At which biaxial strain in the (001) plane does the band gap of Ba2ZrSnO6 (P4/mmm) reach 2.54 eV, within 0.02 eV? Calculations with PBEsol in Quantum ESPRESSO 7.5 answer this. The available settings are limited to -2.4, -1.2, 0, +1.2 and +2.4 %.

A first calculation at -1.2 % yields 2.43 eV. The first value falls short of the target. A run at +1.2 % is needed to show the direction and yields 2.22 eV. A straight line through the last two runs reaches the target at about -2.5 %. The nearest available setting, -2.4 %, gives 2.53 eV. The target of 2.54 eV is met within the tolerance, and the search is complete.

The complete sequence of runs is given in the following table.

```
strain (%),band gap (eV)
-1.2,2.43
1.2,2.22
-2.4,2.53
```